## Search of crystals of four elements for a specified value of density

Among 12 crystals of four elements, which one has a density of 5.27 g/cm³, to within 0.20 g/cm³? Candidates are calculated one after the other with PBE+D3(BJ) in VASP.

The following table lists the candidates and their known mean atomic mass.

| candidate | structure | mean atomic mass (u) |
|---|---|---|
| ReW3Se7S | P3m1 | 110 |
| InSb3Te5Se | Pm | 120 |
| Nb2Mo2Se3S5 | P3m1 | 65 |
| SiSnTe2S2 | Pm | 78 |
| AsPTeSe2 | Cm | 78 |
| AlGa2B3P6 | Amm2 | 32 |
| AlB7PN7 | Imm2 | 14 |
| WMo3Te7Se | Pm | 120 |
| La3Sc2GaTe9 | P31m | 115 |
| ZrGePb2O6 | Amm2 | 67 |
| Zn2CdSnO4 | Imm2 | 53 |
| ZrVTe2S2 | P3m1 | 77 |

In earlier results for crystals of four elements, those with a higher mean atomic mass have mostly shown a higher density. The search makes use of this relation when selecting candidates.

AlGa2B3P6 is taken as the first candidate. The calculated density is 2.69 g/cm³. The value lies below the target. The search therefore moves to SiSnTe2S2, whose mean atomic mass of 78 u is higher, and obtains 5.33 g/cm³. This crystal is therefore the one sought, and the search ends after two runs.